Screening crystals that contain platinum for a target maximum atomic spin moment

The task is to find, among 15 crystals that contain platinum, a crystal whose maximum atomic spin moment is 4.4 μB within 0.2 μB. Each candidate is computed in turn with PBE+U in VASP.

Here are the candidates together with their volume per atom, taken from earlier calculations.

<table>
<tr><th>candidate</th><th>volume per atom (Å³)</th></tr>
<tr><td>Na6V2PtF18 (P1)</td><td>14.8</td></tr>
<tr><td>Gd3Ga8Pt3 (Immm)</td><td>18.8</td></tr>
<tr><td>Gd2NiPtP2 (Pmc2_1)</td><td>18.6</td></tr>
<tr><td>CsCoPtF5 (Imma)</td><td>17.4</td></tr>
<tr><td>EuPt3As (P4/nmm)</td><td>19.6</td></tr>
<tr><td>Ca7NiPt2O12 (R32)</td><td>12.8</td></tr>
<tr><td>Gd2Pt2Ge (Fdd2)</td><td>21.4</td></tr>
<tr><td>GdMgIn3Pt (Pmma)</td><td>22.8</td></tr>
<tr><td>Ba3CoPtO6 (C2/c)</td><td>15.7</td></tr>
<tr><td>CaGd3Pt2Si6 (P6/mmm)</td><td>26.9</td></tr>
<tr><td>CoPt3O4 (Cc)</td><td>12.2</td></tr>
<tr><td>Gd4PtPb (F-43m)</td><td>29.0</td></tr>
<tr><td>Eu2Ni6PtP4 (Pmn2_1)</td><td>14.6</td></tr>
<tr><td>Eu5Ga3Pt2 (Cmcm)</td><td>28.5</td></tr>
<tr><td>SrMn3Pt4O12 (Im-3)</td><td>11.7</td></tr>
</table>

To guide the choice, we use a trend from earlier results for crystals that contain platinum: those with a larger volume per atom mostly have a larger maximum atomic spin moment.

To start, we take EuPt3As, which gives 6.7 μB.

To bring the result down, the search picks a crystal with a smaller volume per atom: Eu2Ni6PtP4 (14.6 Å³). It gives 6.7 μB.

Too high, then. Next is SrMn3Pt4O12, whose volume per atom of 11.7 Å³ is smaller, and it yields 4.4 μB.

With this crystal the search ends after three runs.